Out of 10 crystals that contain aluminium, which has a volume per atom of 14.1 Å³, within 0.6 Å³? I computed candidates one after another with r2SCAN in VASP 6.6.1. For all candidates the mean atomic mass is known already:

```
candidate	mean atomic mass (u)
AlPO4 (P3_121)	20.33
AlGa2InSbAs3 (Cm)	78.47
Al3Ni (R-3m)	34.91
AlAg4 (R-3m)	91.69
YSc2Al2N5 (R3m)	30.28
AlGaSbAs (Pmm2)	73.35
ZrTiAl4O10 (Amm2)	25.44
AlCuAgPd (F-43m)	76.20
Ta3Al2C5 (C2/m)	65.69
Sc6AlGa2InN10 (Amm2)	34.55
```

Going by past results for crystals that contain aluminium, those with a higher mean atomic mass mostly show a larger volume per atom, and the candidate is chosen accordingly.

First candidate AlAg4, result 16.9 Å³. Since the value is too high, the next candidate is AlGa2InSbAs3, whose mean atomic mass is lower (78.47 u). Result: 25.6 Å³. That went against the rule of thumb: AlGa2InSbAs3 is further from the target, so more than the mean atomic mass matters. Since the value is too high, the next candidate is ZrTiAl4O10, whose mean atomic mass is lower (25.44 u). Result: 10.6 Å³. A straight line through the last two results puts the target at a mean atomic mass of about 37.81 u. Closest among those left is Al3Ni (34.91 u), which gives 14.1 Å³. This crystal fits, so the search stops.